There are 15 crystals of space group P3m1 to choose from. We look for one with a Young's modulus of 256 GPa, within 10 GPa, calculating one candidate at a time with SevenNet-l3i5+D3(BJ) in SevenNet. For each candidate, the mean nearest-neighbour distance is already known from previous calculations. The table below shows these values.

| candidate | mean nearest-neighbour distance (Å) |
|---|---|
| Sr2I3Br | 3.201 |
| ZrHfSn2Se2S6 | 2.588 |
| GaIn3Se4 | 2.610 |
| CdPb2I6 | 3.162 |
| Zn3HgTe4 | 2.668 |
| GaAlAs2 | 2.453 |
| TiSnSe2S2 | 2.550 |
| AlIn2N3 | 2.027 |
| GeSeS | 2.473 |
| Mo4SeS7 | 2.414 |
| HfSn3Se6S2 | 2.668 |
| GaInP2 | 2.412 |
| Si5PbC6 | 1.913 |
| GaAlN2 | 1.909 |
| GaInSb2 | 2.703 |

Among crystals of space group P3m1, a larger mean nearest-neighbour distance has in earlier results mostly gone together with a lower Young's modulus. The search draws on this tendency.

The search starts with Zn3HgTe4. The result is 40 GPa. The next candidate, Si5PbC6, has a smaller mean nearest-neighbour distance of 1.913 Å, since the last result was too low. It gives 260 GPa. The tolerance is satisfied. The search ends with this crystal.